Tuning the distance to the site's neighbours of TiSi (Pnma) by share of Ti replaced by V

Runs with PBE in the unnamed code are used to find the share of Ti replaced by V at which TiSi (Pnma) reaches a distance to the site's neighbours of 2.576 Å. A deviation of up to 0.003 Å is accepted. The runs are limited to 0, 6.25, 12.5 and 25 %.

First run: at 0 %, the value is 2.629 Å. The first run at an extreme setting gave a value that was too high. This leaves settings on one side only. We therefore try 6.25 %. The result is 2.593 Å. The last step went the right way but not far enough. The next run goes further, to 12.5 %. It gives 2.591 Å. Not far enough yet. Continuing in the same direction to 25 % gives 2.575 Å. This is within the tolerance of the target, 2.576 Å. The search ends here, after four runs.